Screening crystals of three elements for formation energy

Which of 13 crystals of three elements has a formation energy of -0.742 eV/atom, to within 0.090 eV/atom? The formation energy is obtained candidate by candidate from PBE calculations in VASP 6.6.1.

Each candidate's mean nearest-neighbour distance has been determined in earlier calculations. The values are as follows.

| candidate | mean nearest-neighbour distance (Å) |
|---|---|
| LiFeO2 (R3m) | 2.068 |
| GeSn3O8 (Cmmm) | 1.996 |
| ZrNb2N3 (P-62m) | 2.218 |
| Si7SnC8 (R3m) | 1.903 |
| ZnHgSe2 (P3m1) | 2.567 |
| Y2SiO5 (Cmcm) | 1.916 |
| MnCrP2 (P-3m1) | 2.315 |
| Sr5P3O12 (P-1) | 1.909 |
| CoCO3 (R-3c) | 1.463 |
| HfCo2Si2 (I4/mmm) | 2.366 |
| Co2AgPd (P-6m2) | 2.642 |
| In3Ag5O4 (Cmmm) | 2.348 |
| Cd3Te2S (I-4m2) | 2.735 |

Earlier calculations on crystals of three elements indicate that mean nearest-neighbour distance and formation energy mostly rise together: a larger mean nearest-neighbour distance usually accompanies a higher formation energy. The candidates are chosen accordingly.

Calculated first, Y2SiO5 has a formation energy of -3.094 eV/atom. As the result falls short of the target, the next candidate has a larger mean nearest-neighbour distance. This is Cd3Te2S, at 2.735 Å, which gives -0.485 eV/atom. A linear estimate from the last two results puts the target near a mean nearest-neighbour distance of 2.654 Å. The nearest remaining candidate is Co2AgPd, at 2.642 Å, which yields 0.267 eV/atom. Contrary to the guide, the result for Co2AgPd lies further from the target. The mean nearest-neighbour distance alone does not decide the outcome, so the search proceeds. A result above the target calls for a crystal with a smaller mean nearest-neighbour distance. The next candidate, ZrNb2N3 (2.218 Å), gives -1.321 eV/atom. A straight line through the last two results places the target at a mean nearest-neighbour distance of about 2.373 Å. Of the remaining candidates, HfCo2Si2 comes closest (2.366 Å) and gives -0.760 eV/atom. This crystal thus meets the target of -0.742 eV/atom within the tolerance and ends the search after five runs.